For SnC (P6_3mc) we are looking for the biaxial strain in the (0001) plane that gives a volume per atom of 16.577 Å³, with a tolerance of 0.070 Å³. The calculations use PBE in the unnamed code. The list of possible settings is short: 0, +1.2, +2.4 and +3.6 %. Nothing outside that list can be run.

Starting at 0 %, we get 16.431 Å³. Here the physics tells us where to go: stretching a crystal usually gives it more volume. Our value is too low, so we step to +2.4 % and get 17.097 Å³. The runs at 0 % and +2.4 % bracket the target. At +1.2 %, between them, we get 16.762 Å³. No setting hits the target here. The neighbours 0 % and +1.2 % bracket 16.577 Å³, yet both miss by more than the tolerance. The nearest result comes from 0 %, at 16.431 Å³, and a straight line between the two puts the crossing near +0.5 %.